Out of 11 crystals that contain aluminium, which one has a band gap of 1.4 eV, within 0.1 eV? We calculate band gap one candidate at a time with r2SCAN in the unnamed code.

From earlier calculations we already know the formation energy for every candidate. The table lists them.

| candidate | structure | formation energy (eV/atom) |
|---|---|---|
| ScAlN2 | I-42d | -1.66 |
| YAl4 | Imma | -0.37 |
| AlAgSiS4 | I-4 | -0.86 |
| TiAlCoCu | P4mm | -0.32 |
| AlIn3AsN3 | P3m1 | -0.23 |
| AlSiP3 | Pnma | -0.38 |
| Al6AsN5 | P31m | -1.29 |
| Ba2AlOsO6 | Fm-3m | -2.54 |
| Al3CuAs2Se2 | P-4m2 | -0.68 |
| Al3Ga2InSb4P2 | C2 | -0.32 |
| Al6Ru | R-3 | -0.30 |

So to pick the next candidate, we lean on what earlier results show for crystals that contain aluminium: those with a higher formation energy mostly have a smaller band gap.

1. We start with YAl4, and its band gap comes out at 0.0 eV.
2. Too low. Next is Al6AsN5, whose formation energy is lower at -1.29 eV/atom, and it gives 3.5 eV.
3. From a straight line through the last two results, the target sits at about -0.74 eV/atom in formation energy. Nearest of the remaining candidates is Al3CuAs2Se2 (-0.68 eV/atom), which gives 1.4 eV.

That matches the target of 1.4 eV within the tolerance, so this crystal is the one we wanted.